Here we search 12 crystals of space group Imm2 for a band gap of 0.863 eV, allowing 0.080 eV either way. Every calculation is an r2SCAN run in VASP, made for one candidate before moving on. Before these calculations were made, each structure was relaxed using PBE+D3(BJ). The mean atomic mass of each candidate is already known and is given in the table below.

```
candidate  mean atomic mass (u)
As2CO5                       30
NbW3Se8                     106
W3MoS8                       75
Cd3Sn5O8                     66
AlB7N8                       13
ReW2MoS8                     76
Sb2CO5                       42
NbWMo2Se8                    92
P2CO5                        19
NbW2MoSe8                    99
Al3B5N8                      15
ReMo3S8                      61
```

In earlier results for crystals of space group Imm2, those with a higher mean atomic mass have mostly had a smaller band gap, so we choose candidates with this in mind.

The first candidate is NbW3Se8, whose band gap comes out at 0.000 eV. Too low, so a lower mean atomic mass is wanted. We take ReW2MoS8 (76 u), which yields 0.000 eV. To bring the value up, we move to Sb2CO5, whose mean atomic mass of 42 u is lower. Its result is 1.280 eV. Drawing a straight line through the two most recent results, we expect the target near a mean atomic mass of 53 u. The closest remaining candidate is ReMo3S8, at 61 u, which yields 0.000 eV. After four runs, the position is as follows. The search rule and the values already obtained place the wanted mean atomic mass between 42 u and 61 u, yet no remaining candidate lies within those limits. The nearest we came was Sb2CO5, with 1.280 eV.